Screening films that contain gallium by surface energy

Which of 12 films that contain gallium has a surface energy of 1.7 J/m², within 0.1 J/m²? The surface energy is calculated with PET-MAD-S 1.6+D3(BJ) in UPET, one candidate at a time. From earlier calculations, the candidates have the following mean nearest-neighbour distances:

```
candidate         crystal structure    film  mean nearest-neighbour distance (Å)
Ga4InAs5(100)                   I-4   4.6 Å                                2.534
GaAs(110)               zinc blende   4.0 Å                                2.402
AlGa5P6(010)                     Cm  11.5 Å                                2.328
Al4GaSb5(11-20)                 R3m   6.6 Å                                2.641
AgGaS2(110)                   I-42d   6.1 Å                                2.279
GaN(10-10)                 wurtzite   5.6 Å                                1.841
GaIn2As3(100)                  Imm2   4.3 Å                                2.474
AlGa2As3(010)                Cmc2_1  10.4 Å                                2.409
Al2GaP3(11-20)                 P3m1   5.8 Å                                2.324
GaAgSe2(110)                  I-42d   8.6 Å                                2.422
Al2GaIn2Sb5(100)               Imm2   4.5 Å                                2.655
GaIn3N4(11-20)                  R3m   5.2 Å                                2.002
```

The choice of candidate rests on a trend from earlier results for films that contain gallium. Those with a larger mean nearest-neighbour distance mostly show a lower surface energy.

We start with AlGa5P6(010) and obtain 1.0 J/m². Below the target: the next choice is GaIn3N4(11-20), with a smaller mean nearest-neighbour distance of 2.002 Å, giving 1.7 J/m². Its value matches the target of 1.7 J/m² within the tolerance, so this is the crystal we were looking for.